This section finds the biaxial strain in the (001) plane giving Ru3PbO8 (Cmmm) a density of 7.683 g/cm³, within 0.007 g/cm³, using GFN1-xTB calculations in tblite 0.8.0. Calculations are available only at -1.5, -1, -0.5 and 0 %.

Run 1: 0 %, result 7.635 g/cm³. -1 % is chosen next. The value so far is too low, and stretching a crystal usually lowers its density. The run with -1 % gives 7.726 g/cm³. A linear estimate based on the last two runs gives -0.53 %. The closest available setting is -0.5 %. It yields 7.681 g/cm³. This value meets the target within the tolerance, and the search is finished after three runs.